SiO2 (P6_222): setting the minimum direct gap by biaxial strain in the (11-20) plane

The question is which biaxial strain in the (11-20) plane brings the minimum direct gap of SiO2 (P6_222) to 6.471 eV, within 0.010 eV. Calculations with r2SCAN in GPAW 26.7.0 answer it. The set of possible settings is limited to -2, -1, 0, +1 and +2 %.

At −1 %, the first result is 6.602 eV.

That is too high. The direction is not yet clear, so a second run follows at −2 %. It gives 6.635 eV.

A straight line through the last two runs reaches the target near +3.0 %. The nearest available setting is +2 %. It gives 6.375 eV.

The target is bracketed by −1 % and +2 %. The setting +1 % sits between them and gives 6.473 eV.

This is within the tolerance. The search ends.

Run log, in order of execution:

```
strain (%)  minimum direct gap (eV)
−1                            6.602
−2                            6.635
2                             6.375
1                             6.473
```